Calculations with PBE+D3 in Quantum ESPRESSO tell us at which biaxial strain in the (0001) plane the strain normal to the plane of Al4Te2SeS (P3m1) equals -0.9 % within 0.2 %. The available runs use -3, -1.5, +1.5 and +3 %, and nothing lies in between.

We start at +3 % and obtain -1.9 %. At this point the value is too low. The next run uses -1.5 %, because a crystal that is stretched in a plane usually gets thinner across it, and it gives 0.9 %. A linear estimate from the last two runs puts the target near +1.4 %. We run the nearest available setting, +1.5 %, and obtain -0.9 %. That is close enough to the target of -0.9 %, and the search ends here.

We now gather the runs described so far into one table, keeping the order in which they are carried out.

| strain (%) | normal strain (%) |
|---|---|
| 3 | -1.9 |
| -1.5 | 0.9 |
| 1.5 | -0.9 |